# Looking through crystals that contain phosphorus for a target maximum zone-centre phonon frequency without LO shift

I looked for a crystal with a maximum zone-centre phonon frequency without LO shift of 398.6 cm⁻¹, within 10.0 cm⁻¹, among 11 crystals that contain phosphorus, working through them one at a time with PET-OMat-S in UPET 0.3.1.

From earlier calculations, the mean nearest-neighbour distance of each candidate is already known, as the table below shows.

| candidate | mean nearest-neighbour distance (Å) |
|---|---|
| Al2PN (Pmn2_1) | 2.0302 |
| NaLaPI (P4/mmm) | 3.0291 |
| Al6AsP5 (Pmm2) | 2.3912 |
| NiReP (Pnma) | 2.2573 |
| Ti2AlPd2P (R3m) | 2.5440 |
| B6Sb5P (P3m1) | 2.1962 |
| Mn2PI (P-6m2) | 2.5785 |
| Al2Ga3In3P8 (P3m1) | 2.4263 |
| Al7Sb2As2P3 (R3m) | 2.4614 |
| Cs2ZrPCl (P-6m2) | 3.0946 |
| GaIn4Sb3P2 (R3m) | 2.6517 |

Since earlier results for crystals that contain phosphorus show that a larger mean nearest-neighbour distance mostly comes with a lower maximum zone-centre phonon frequency without LO shift, I let this guide the choice.

The search began with Ti2AlPd2P, at 320.6 cm⁻¹. Since the result was below the target, I moved to Al6AsP5, with a smaller mean nearest-neighbour distance of 2.3912 Å, and got 451.6 cm⁻¹. A linear estimate from the last two results gives a mean nearest-neighbour distance of roughly 2.4530 Å, so I took Al7Sb2As2P3, the nearest of those left at 2.4614 Å, and got 432.2 cm⁻¹. We have now finished three runs without finding a suitable crystal. Taken together, the search rule and the results suggest a mean nearest-neighbour distance somewhere between 2.4614 Å and 2.5440 Å, with 398.6 cm⁻¹ as the value we were after, but there is no candidate left to try in that range. For reference, the closest value came from Al7Sb2As2P3, which gave 432.2 cm⁻¹.